For GaInBr2Cl2 (C2/m), the biaxial strain in the (100) plane is to be found at which the volume per atom equals 27.595 Å³ within 0.060 Å³. To this end, a series of calculations is performed in Quantum ESPRESSO with rev-vdW-DF2. Runs were possible at -2, -1, 0, +1 and +2 % only, and the discussion below is confined to these settings.

A first run is made at 0 %, yielding 27.073 Å³. At +1 %, the calculation gives 27.321 Å³. This setting was selected because the preceding value was too low and because stretching a crystal usually gives it more volume. A straight line through the last two results reaches the target at about +2.1 %. The nearest available setting is +2 %, which gives 27.619 Å³. The deviation from the target is within the tolerance. The search is accordingly complete after three runs.